Searching crystals of space group P4/mmm for a target mean nearest-neighbour distance

Which of these 10 crystals of space group P4/mmm has a mean nearest-neighbour distance of 2.31 Å, give or take 0.03 Å? We go through them one by one, computing the mean nearest-neighbour distance with PBE in Quantum ESPRESSO. The table below gives the mean atomic mass, which we already have for each candidate.

| candidate | mean atomic mass (u) |
|---|---|
| CaMgS2 | 32 |
| Ba2SrPbO | 117 |
| TiSnPb2O6 | 68 |
| LaYNi2O6 | 44 |
| SrZr2PbO6 | 57 |
| Ca2TiRuO6 | 33 |
| SbAs | 98 |
| GaAs | 72 |
| SrFeO2 | 44 |
| MnCo | 57 |

Earlier results for crystals of space group P4/mmm show that a higher mean atomic mass mostly goes with a larger mean nearest-neighbour distance, and we use that to pick the next candidate.

1. We start with TiSnPb2O6, and its mean nearest-neighbour distance comes out as 2.15 Å.
2. The value is too low. The next choice is therefore SbAs, which has a higher mean atomic mass of 98 u, and its result is 2.89 Å.
3. Following a straight line through the last two results lands at a mean atomic mass near 74 u. GaAs, at 72 u, is the nearest remaining match, and it gives 2.75 Å.

Let me sum up where we are. The rule behind the search, together with the results in hand, narrows the mean atomic mass of the crystal we need to the range from 68 u to 72 u. None of the remaining untried candidates sits inside it, so the search stops here. The closest value we saw was 2.15 Å, and it belongs to TiSnPb2O6.